CoCuSiGe (Pm): finding the strain along [010] under uniaxial stress that gives the wanted uniaxial stress

I wanted the strain along [010] under uniaxial stress at which CoCuSiGe (Pm) has a uniaxial stress of 0.68 GPa, to within 0.20 GPa. To find it, I ran PBEsol in GPAW. The only settings available for runs are -1.6, -0.8, +0.8 and +1.6 %.

At -0.8 % the result is -0.86 GPa. The result so far is too low. Since more stretching needs more tensile stress, I moved to +0.8 %, which gives 0.80 GPa.

That is within the tolerance, so the search ends here. Interpolated between runs, 0.68 GPa falls at roughly +0.684 %.